At what biaxial strain in the (0001) plane does TiS2 (CdI2 type) reach a density of 3.553 g/cm³, to within 0.010 g/cm³? To find out, we run LDA calculations in CP2K 2026.2 at several settings. Calculations are possible at -2.4, -1.2, 0, +1.2 and +2.4 %, and at no other settings.

The first run, at 0 %, gives 3.591 g/cm³. The current result is too high. It is known that stretching a crystal usually lowers its density, so the search continues with +2.4 %. This gives 3.463 g/cm³. From the last two runs, a linear estimate lands at about +0.7 %. The closest setting we have is +1.2 %. There the value is 3.526 g/cm³. Neither 0 % nor +1.2 % gives a result within the tolerance, although the target 3.553 g/cm³ lies between them and no setting sits in between. We report +1.2 % as the closest, with 3.526 g/cm³. Drawing a straight line between the two results suggests the target would be reached near +0.7 %.